The aim here is to find the biaxial strain in the (11-20) plane at which AlN (wurtzite) has a volume per atom of 10.25 Å³, give or take 0.02 Å³, using calculations with PBEsol in Quantum ESPRESSO 7.5. Any answer has to come from a short list, since runs are available at -2.4, -1.6, -0.8 and 0 % and nowhere in between.

We begin at 0 %, which yields 10.48 Å³. Because stretching a crystal usually gives it more volume, a value that is too high points towards -1.6 %. Running that setting yields 10.26 Å³. The search is over: the run at -1.6 % gives 10.26 Å³, which meets the target of 10.25 Å³. It took two runs.